We looked for a crystal with an effective hole mass of 0.31 mₑ, within 0.04 mₑ, among 9 crystals of space group P-3m1. Each candidate was calculated in turn with PBE in GPAW. The minimum direct gap of each candidate was known from earlier calculations and is listed in the following table.

```
candidate   minimum direct gap (eV)
RbAgBr2                       2.255
K3BrCl2                       4.700
Mg2PbSe3                      1.242
CsInI2                        2.553
Ge2PbTe3                      0.565
BaLi2S2                       3.060
Na3ICl2                       2.979
CsAg3O2                       1.484
Ba3Zr2HfO9                    3.480
```

Among crystals of space group P-3m1, a larger minimum direct gap had mostly gone with a larger effective hole mass in earlier results. The choice of candidates followed this trend.

The first candidate was Na3ICl2, whose effective hole mass came out at 0.78 mₑ. The value lay above the target. The next candidate therefore had a smaller minimum direct gap: CsAg3O2, with 1.484 eV, which gave 0.75 mₑ. Too high a value led to Ge2PbTe3, whose minimum direct gap of 0.565 eV was smaller. The calculation gave 0.08 mₑ. By a linear estimate through the last two results, the target lay at a minimum direct gap of about 0.880 eV. Of those not yet calculated, Mg2PbSe3, at 1.242 eV, came closest. It gave 0.29 mₑ. This result met the target of 0.31 mₑ within the tolerance, so the crystal sought had been identified after four runs.